One candidate at a time, the density of 13 crystals of space group Pmm2 is calculated with rev-vdW-DF2 in VASP until one comes to 7.9 g/cm³, within 0.2 g/cm³.

The table below lists the mean atomic mass already known for each candidate.

```
candidate   mean atomic mass (u)
B2AsN                      27.64
AlCoSb2O6                  42.54
Cu2GeSnO6                  41.44
CrGaS2I2                   73.27
GaB7P8                     24.57
AlGaB2N4                   21.79
TiMnSe2Br2                 70.09
Al4B4PN7                   17.51
Pb4TeSe2S                 143.30
VWMo2Se8                   88.20
TiWMo2Te8                 120.37
W3MoTe6Se2                130.92
NbW3S8                     75.08
```

Earlier results for crystals of space group Pmm2 show that those with a higher mean atomic mass mostly have a higher density. This guides the choice.

Starting with W3MoTe6Se2 gives a density of 9.0 g/cm³.

The value is above the target, so TiWMo2Te8 comes next. Its mean atomic mass, 120.37 u, is lower, and its result is 7.8 g/cm³.

It matches the target of 7.9 g/cm³. Search complete after two runs.